## Selecting from crystals of space group P3m1 that contain nitrogen by elastic constant C44

The question here is which of the 14 crystals of space group P3m1 that contain nitrogen comes to an elastic constant C44 of 156.80 GPa, to within 6.00 GPa. Calculations are done one candidate at a time, with PET-OMat-S in UPET. Values of formation energy from earlier calculations are listed for every candidate below.

| candidate | formation energy (eV/atom) |
|---|---|
| TaMoN | −0.4909 |
| Cr2WMoN4 | −0.4911 |
| Sc3Ga5N8 | −0.9030 |
| GaBPN | −0.4238 |
| Ti4WCN4 | −1.0643 |
| Al6PN5 | −1.1680 |
| Al4GaIn7N12 | −0.4039 |
| HfTaNbN3 | −1.2282 |
| ScInPN | −0.6710 |
| ZrTaNbN3 | −1.2295 |
| ZrNb2Mo3N6 | −0.6975 |
| CdGeBiN | 0.3517 |
| CdGeSbN | 0.2517 |
| AlGa2AsN2 | −0.2861 |

Among crystals of space group P3m1 that contain nitrogen, a higher formation energy has mostly gone with a lower elastic constant C44 in earlier results. The search used this as a guide.

First candidate: Al6PN5, 86.76 GPa.

To bring the value up, a candidate with a lower formation energy is needed. ZrTaNbN3, whose formation energy is −1.2295 eV/atom, gives 160.24 GPa.

This crystal is therefore the one sought, and the search ends here.